Targeting a given band gap within crystals that contain silicon

The search covers 15 crystals that contain silicon, looking for a band gap of 0.862 eV with a tolerance of 0.060 eV. Each candidate is calculated separately with r2SCAN+D3(BJ) in VASP.

Earlier calculations provide the formation energy of all candidates, as summarized below.

| candidate | structure | formation energy (eV/atom) |
|---|---|---|
| ZnSiO3 | R3m | −1.86 |
| SiSnN2 | P-6m2 | 0.52 |
| AlSiPS | P3m1 | −0.62 |
| SiGeBi2Cl2 | Pmm2 | 0.03 |
| LiSi2N3 | Cmc2_1 | −1.44 |
| SiGe11 | P3m1 | 0.01 |
| MgSiP2 | I-42d | −0.53 |
| Si2Te3S | Cm | −0.21 |
| SiP2C | Pmn2_1 | 0.36 |
| SiSe2 | CdI2 type | −0.39 |
| SiSeS | P2/m | −0.54 |
| CdSiN2 | P-6m2 | 0.98 |
| BaAuSi2Ge | I4mm | −0.42 |
| Si5Ge4C3 | P3m1 | 0.74 |
| SiSbS3 | R-3 | −0.50 |

Among crystals that contain silicon, a higher formation energy mostly goes with a smaller band gap, according to earlier results. The search uses this trend to pick the next candidate.

For CdSiN2, the first candidate, the result is 0.000 eV. This is too low, so a crystal with a lower formation energy is next: SiSnN2, with 0.52 eV/atom. It gives 0.000 eV. Since the result falls short of the target, the next choice is SiGeBi2Cl2, whose formation energy of 0.03 eV/atom is lower. It yields 0.000 eV. The value is too low, which points to a lower formation energy. The next candidate, BaAuSi2Ge at −0.42 eV/atom, gives 0.000 eV. The next candidate, AlSiPS, has a lower formation energy of −0.62 eV/atom, chosen because the last result was too low. Its result is 1.242 eV. The last two results, taken along a straight line, suggest a formation energy of roughly −0.56 eV/atom. Among the candidates left, SiSeS with −0.54 eV/atom is the closest match and gives 0.858 eV. With this result the crystal sought is found, and no further candidates are examined.